# Biaxial strain in the (0001) plane required for a given mean nearest-neighbour distance in MgZn2CdO4 (P3m1)

Calculations (MACE-MPA-0, MACE 0.3.16) are used to find at which biaxial strain in the (0001) plane the mean nearest-neighbour distance of MgZn2CdO4 (P3m1) equals 2.0145 Å, to within 0.0007 Å. Runs are possible only at the following settings: -2.25, -1.5, -0.75 and 0 %.

Starting at 0 %, a value of 2.0191 Å is found. Result so far: too high. It is known that stretching a crystal usually moves its atoms apart. Accordingly, −1.5 % was run next and gave 2.0122 Å. The linear estimate is about −1.00 %. Nearest setting: −0.75 %. Result: 2.0158 Å. No available setting reaches 2.0145 Å within the tolerance. The target falls between the results at −1.5 % and −0.75 %, two neighbouring settings. Of these, −0.75 % is closer, with 2.0158 Å. A linear estimate between the two results places the target at about −1.02 %.